Finding the pressure at which Al4C3 (R-3m) reaches a target c-axis lattice thermal conductivity at 300 K

At which pressure does the c-axis lattice thermal conductivity at 300 K of Al4C3 (R-3m) reach 20.39 W/(m K), within 0.20 W/(m K)? Runs with PET-OMat-S in UPET answer this. Only the settings 0, 2, 4 and 8 GPa are available for calculation, and no values in between can be run.

At 8 GPa, the first calculation gives 23.75 W/(m K).

The first run used the setting at one end of the range, and its result was too high. Only settings on one side remain, so the next run used 2 GPa, which gave 21.62 W/(m K).

By a straight line through the last two runs, the target lies at about -1.5 GPa. Taking the nearest setting, 0 GPa, the result is 20.36 W/(m K).

Since the result is within the tolerance, the search ends.